**Searching crystals of space group I-42m for a wanted value of Debye temperature**

Using r2SCAN in VASP, we calculated the Debye temperature of one candidate at a time, looking among 10 crystals of space group I-42m for a value of 147.2 K within 9.0 K.

Before the search, we gathered the mean nearest-neighbour distance of each candidate from earlier calculations:

\begin{tabular}{lr}
\hline
candidate & mean nearest-neighbour distance (Å) \\
\hline
Cu2HgSiTe4 & 2.596 \\
Cu2HgBr4 & 2.479 \\
In2CdSnP4 & 2.537 \\
AlCd2AgS4 & 2.369 \\
AlCd2AgTe4 & 2.707 \\
In4GeBi2Te & 2.748 \\
Mg2AlCuS4 & 2.316 \\
AlCd2AgSe4 & 2.495 \\
In2HgTe4 & 2.829 \\
Si7Sn & 2.383 \\
\hline
\end{tabular}

For crystals of space group I-42m, earlier results indicated that a larger mean nearest-neighbour distance mostly went with a lower Debye temperature. We used this to choose among the candidates.

1. For the first candidate, AlCd2AgSe4, the calculation gave 200.1 K.
2. Being too high, the result led to the choice of Cu2HgSiTe4, a crystal with a larger mean nearest-neighbour distance of 2.596 Å, which yielded 212.3 K.
3. Contrary to the rule of thumb, the value for Cu2HgSiTe4 lay further from the target, which showed that mean nearest-neighbour distance alone did not decide the outcome. We continued. Being too high, the result led to the choice of In4GeBi2Te, a crystal with a larger mean nearest-neighbour distance of 2.748 Å, which yielded 172.8 K.
4. Since the last result was too high, a candidate with a larger mean nearest-neighbour distance was taken. For In2HgTe4 (2.829 Å), 151.7 K was obtained.

This crystal met the target within the tolerance, and the search ended after four runs.